**Tuning the lattice parameter a of BaTiO3 (Amm2) by share of O replaced by Cl**

The aim is to find the share of O replaced by Cl at which the lattice parameter a of BaTiO3 (Amm2) reaches 3.984 Å, within 0.020 Å. This is determined by a series of PBE calculations in Quantum ESPRESSO 7.5. Within this study, a crystal can be evaluated at 0, 5.56, 8.33 and 16.67 % only.

Starting at 16.67 %, one obtains 4.400 Å.
The first run lay at the limit of the available settings, and its value is too high. Of the settings left, 8.33 % is taken next. The result is 4.367 Å.
The last step brought the value closer but fell short, so the setting is advanced to 5.56 %. The result is 4.307 Å.
The last step moved in the right direction but not far enough. The next run is therefore made further on, at 0 %, and gives 3.973 Å.
The result lies within the tolerance, so the search is concluded.
Exactly 3.984 Å would, by interpolation between the runs, correspond to a setting of about 0.18 %.